**A screen of crystals of space group R3 that contain germanium for a given elastic constant C11**

The task is to find a crystal with an elastic constant C11 of 274 GPa, within 5 GPa. There are 10 crystals of space group R3 that contain germanium to choose from. We calculate them one by one with PET-OMat-S in UPET.

Earlier calculations give the formation energy of each candidate. The table below lists them.

```
candidate   formation energy (eV/atom)
Ta3Co3RuGe                       −0.08
Ni4Si3Ge                         −0.32
Fe4Si3Ge                         −0.38
Ru4Ge3C                           0.05
Co3PtSi3Ge                       −0.43
Pd4Si3Ge                         −0.37
Co3PdSi3Ge                       −0.41
Ni3PtGe4                         −0.17
IrRu3Ge4                         −0.24
Co3IrSi3Ge                       −0.48
```

Among crystals of space group R3 that contain germanium, a higher formation energy mostly goes with a lower elastic constant C11. Earlier results show this. It guides our choice. First we calculate IrRu3Ge4. Its elastic constant C11 is 250 GPa. This lies below the target. So we move to a lower formation energy. Ni4Si3Ge has −0.32 eV/atom and gives 231 GPa. The rule of thumb did not work for Ni4Si3Ge. Its result lies further from the target. The formation energy is only part of the story. We go on. As the result falls short of the target, the next candidate should have a lower formation energy. Co3PtSi3Ge, with −0.43 eV/atom, gives 284 GPa. Linear estimate puts the formation energy at about −0.41 eV/atom, so Co3PdSi3Ge (−0.41 eV/atom) is next. It gives 277 GPa. This is the crystal we want. It took four runs to find it.